We sought, among 8 crystals that contain indium, a crystal with a maximum zone-centre phonon frequency without LO shift of 367.2 cm⁻¹ to within 20.0 cm⁻¹. Candidates were calculated one after another with revPBE+D3(BJ) using VASP. For each candidate, the mean nearest-neighbour distance is already available from earlier calculations and is given in the table below.

| candidate | mean nearest-neighbour distance (Å) |
|---|---|
| GaInP2 (P-4m2) | 2.410 |
| AlInSbP (Pmm2) | 2.505 |
| GaInN2 (P-4m2) | 2.022 |
| NaIn2 (cubic Laves) | 3.232 |
| In2TeSe (R3m) | 2.752 |
| InCuO2 (P6_3/mmc) | 1.937 |
| GaInAs2 (P-4m2) | 2.511 |
| AlInBiP (Pmm2) | 2.534 |

Earlier results for crystals that contain indium show that those with a larger mean nearest-neighbour distance mostly have a lower maximum zone-centre phonon frequency without LO shift. This trend was used to guide the choice among the candidates.

The calculation for NaIn2, taken first, gives 198.5 cm⁻¹. As the result falls short of the target, we turned to a crystal with a smaller mean nearest-neighbour distance, namely AlInBiP (2.534 Å), which yields 372.2 cm⁻¹. With the tolerance met, this crystal is identified as the one sought.